## Tuning the strain normal to the plane of SnSiO4 (P2_1/c) by biaxial strain in the (001) plane

The question here is which biaxial strain in the (001) plane gives SnSiO4 (P2_1/c) a strain normal to the plane of 0.85 %, within 0.20 %, and we settled it with PET-OMAD-S calculations in UPET. The available runs are restricted to -2.4, -1.2, +1.2 and +2.4 %, and intermediate settings were not computed.

Starting at -2.4 %, we obtain 1.66 %. Given that a crystal that is stretched in a plane usually gets thinner across it, a value that is too high points toward +1.2 %, and the run there gave -0.73 %.

A straight line through the last two runs reaches the target at about -1.2 %. The nearest available setting is -1.2 %, which gives 0.81 %. With 0.81 % at -1.2 %, the target of 0.85 % is met, and the search ends after three runs.